For TiNiSi (Pnma) we are looking for the biaxial strain in the (001) plane that gives a strain normal to the plane of -1.42 %, with a tolerance of 0.30 %. The calculations use CHGNet 0.3.0 in the chgnet package. The list of possible settings is short: -2, -1, +1 and +2 %. Nothing outside that list can be run.

At +2 %, our first calculation comes out at -2.97 %. The result is too low. It helps to recall that a crystal that is stretched in a plane usually gets thinner across it. Following that, we try +1 %, which gives -1.46 %. Close enough, so no further runs are needed.